**Screening crystals that contain zirconium for a target minimum direct gap**

Using r2SCAN+D3(BJ)-ATM in the unnamed plane-wave code, we calculate the minimum direct gap of 15 crystals that contain zirconium one at a time until we find one at 4.229 eV, within 0.100 eV.

Previous calculations supply the mean nearest-neighbour distance of each candidate. They are summarised in the following table.

```
candidate  structure  mean nearest-neighbour distance (Å)
Sr2ZrTiO6       I4/m                                 2.10
ZrSO          P4/nmm                                 2.37
Zr4GeO10        Immm                                 2.14
ZrHfO4         I-4m2                                 2.06
Lu2Zr2O7       Fd-3m                                 2.12
Zr3Ge3N8        Imm2                                 1.96
ZrHf2Se6       P-31m                                 2.67
Ba2ZrTiO6       Pmm2                                 2.14
BaZrAl2O6        R32                                 1.99
Zr2SiGeO8      I-4m2                                 1.76
NaLaZr2O6       Imm2                                 2.14
ZrO2          P2_1/c                                 2.09
ZrGeO4          P2/c                                 1.90
ZrHf2TiO8        R3m                                 2.13
Zr3HfO8         C222                                 2.06
```

Among crystals that contain zirconium, a larger mean nearest-neighbour distance has mostly gone together with a smaller minimum direct gap in earlier results. That trend helps decide which candidate to try next.

Our first calculation was for Zr3Ge3N8. Its minimum direct gap is 1.587 eV. The target lies higher, so we went to a crystal with a smaller mean nearest-neighbour distance: Zr2SiGeO8, at 1.76 Å, which gives 5.487 eV. A linear estimate from the two most recent results gives a mean nearest-neighbour distance of about 1.82 Å. The nearest remaining crystal is ZrGeO4, with 1.90 Å, and it gives 4.250 eV. That matches the target of 4.229 eV within the tolerance, and the search ends after three runs.